Young's modulus across a set of crystals of space group Pm-3m that contain carbon

Using PBEsol in VASP, the Young's modulus of 11 crystals of space group Pm-3m that contain carbon is calculated one candidate at a time until one lies within 10.0 GPa of 115.6 GPa. The following table gives each candidate with its formation energy, taken from earlier calculations.

```
candidate  formation energy (eV/atom)
YRh3C                          −0.535
ZnFe3C                         −0.043
Cr4CN3                         −0.355
Ti3CdC                         −0.509
ZrTa3C4                        −0.743
AlCo3C                         −0.300
Zr3HfC4                        −0.956
Hf3NbC4                        −0.944
Mg3GaC                          0.131
Hf3MoC4                        −0.735
AlFe3C                         −0.238
```

Since earlier results for crystals of space group Pm-3m that contain carbon mostly pair a higher formation energy with a lower Young's modulus, the candidates are chosen accordingly.

The first candidate is AlCo3C, with a Young's modulus of 327.4 GPa. This lies above the target. With its higher formation energy of 0.131 eV/atom, Mg3GaC is calculated next and gives 113.8 GPa. This crystal meets the target of 115.6 GPa within the tolerance, and the search stops.